# Pressure required for a given lattice parameter c in Ba2TaAlSe6 (P4/mmm)

Target: lattice parameter c of Ba2TaAlSe6 (P4/mmm) equal to 10.10 Å, within 0.01 Å. The pressure needed is found from PBE calculations in GPAW. Runs are possible only at the following settings: 0, 1, 2 and 3 GPa.

The search begins at 0 GPa, which gives 10.32 Å. Result so far: too high. It is known that pressure usually shortens the lattice parameters. Accordingly, 2 GPa was run next and gave 10.16 Å. The linear estimate is about 2.8 GPa. Nearest setting: 3 GPa. Result: 10.09 Å. This meets the target: 3 GPa, with 10.09 Å, after three runs.

The table below lists each run described above, in the sequence in which it was made.

\begin{tabular}{lr}
\hline
pressure (GPa) & c (Å) \\
\hline
0 & 10.32 \\
2 & 10.16 \\
3 & 10.09 \\
\hline
\end{tabular}